Using GPAW with PBE, we calculate the effective electron mass of 11 crystals of four elements one at a time until one comes within 0.020 mₑ of 0.703 mₑ.

The table below summarizes what earlier calculations give for the minimum direct gap of each candidate.

```
candidate	structure	minimum direct gap (eV)
MgZnCd2Te4	Cm	1.001
Zn2CdSeS2	P3m1	0.537
Mg4TeSe2S	Pm	1.852
TaPb2BiO6	Amm2	2.000
SiSn2CO8	C2	2.524
KScTi2O6	I-42m	1.991
In2SiGeO7	Pm	1.781
Sr2ZrHfO6	I4/m	3.895
CsLaNF	R3m	1.526
Si2GeSnO8	Cmmm	2.171
CaHfAl2O6	R32	3.809
```

Looking at earlier results for crystals of four elements, a larger minimum direct gap usually comes with a larger effective electron mass. The search makes use of this.

Our first calculation, for Si2GeSnO8, yields 0.282 mₑ. The last result is too low, which points to a crystal with a larger minimum direct gap. For CaHfAl2O6, with 3.809 eV, we get 0.714 mₑ. That settles it: this is the crystal the search set out to find.